At what share of Na replaced by Li does the density of Na (bcc) reach 0.64 g/cm³, to within 0.02 g/cm³? In this example we answer that question with HSE06 calculations in VASP 6.6.1. You cannot pick any setting you like, though. A run can be carried out at 0, 37.5, 87.5 and 100 % only.

Starting at 37.5 %, we obtain 0.90 g/cm³. We are above the target, and we cannot tell from one result which way to go. A run at 100 % gives 0.56 g/cm³. The last two runs define a straight line, which crosses the target near 85 %. The closest setting on offer is 87.5 %. It gives 0.65 g/cm³. This is near enough to 0.64 g/cm³, so we stop after three runs.